This brief looks for the strain along [010] under uniaxial stress at which WMo2Si6 (C222) has a density of 7.58 g/cm³, to within 0.01 g/cm³. The calculations use TPSS and are run with VASP. For reference, the available settings are -1.6, -0.8, 0, +0.8 and +1.6 %, and no others.

A first run is made at 0 %. The result is 7.55 g/cm³. It is known that stretching a crystal usually lowers its density. With the current value too low, the next setting to try is -0.8 %, which yields 7.59 g/cm³. This falls within the tolerance, so the search is complete.